At which biaxial strain in the (010) plane does the mean nearest-neighbour distance of Ba3Ti2SnO9 (Cmmm) reach 2.175 Å, within 0.001 Å? Calculations with SevenNet-0 in SevenNet answer this. Calculations are available only at -0.75, 0, +0.75 and +1.5 %.

A first run at 0 % yields 2.180 Å.

The value so far is too high. Since stretching a crystal usually moves its atoms apart, the next setting is -0.75 %, which gives 2.175 Å. This is within the tolerance, so the search ends after two runs.